## Which of the crystals that contain tin has the effective electron mass we need

The question for this entry: which of 12 crystals that contain tin has an effective electron mass of 0.18 mₑ, within 0.02 mₑ? We calculate the effective electron mass with r2SCAN in GPAW, one candidate at a time.

For each candidate, the band gap is known from earlier calculations and is given in the following table.

<table>
<tr><th>candidate</th><th>band gap (eV)</th></tr>
<tr><td>Si2GeSnO8 (Imm2)</td><td>3.513</td></tr>
<tr><td>SnPb2Te2Se (Cm)</td><td>0.625</td></tr>
<tr><td>CdSnPbCl6 (P312)</td><td>2.167</td></tr>
<tr><td>Ag2SnPbO4 (P-6m2)</td><td>0.429</td></tr>
<tr><td>ZrSi2SnSO7 (Cm)</td><td>2.335</td></tr>
<tr><td>Si4SnC5 (Imm2)</td><td>1.234</td></tr>
<tr><td>ZnHgSnTe3 (Cm)</td><td>0.891</td></tr>
<tr><td>HfSiSn2O8 (Pmmm)</td><td>2.413</td></tr>
<tr><td>SrSn6N8 (Imm2)</td><td>1.957</td></tr>
<tr><td>Cs3TlSn2Cl12 (P-4m2)</td><td>3.141</td></tr>
<tr><td>SnS (Cmcm)</td><td>0.441</td></tr>
<tr><td>Si3Ge2Sn (Imm2)</td><td>0.314</td></tr>
</table>

Earlier results tell us that for crystals that contain tin, the effective electron mass is mostly larger when the band gap is larger. That guides the choice here.

We start with SnS, which gives 0.24 mₑ.

Too high. The next candidate is Si3Ge2Sn, with a smaller band gap of 0.314 eV, and it gives 0.16 mₑ.

That is close enough to 0.18 mₑ, and this crystal is the one we were after.